Finding the pressure that gives MgPbTeSe (P3m1) a chosen lattice parameter c

We want to find the pressure at which the lattice parameter c of MgPbTeSe (P3m1) comes to 8.454 Å, to within 0.010 Å, and use revTPSS calculations in VASP for this purpose. We cannot choose the setting freely, because runs are possible only at 0, 1.5, 3 and 4.5 GPa.

Our first run is at 1.5 GPa. It gives 8.582 Å.

As pressure usually shortens the lattice parameters, and the present value is too high, the search moves towards 4.5 GPa. With this setting we obtain 8.457 Å. This result is close enough to the target of 8.454 Å, and the search stops after two runs.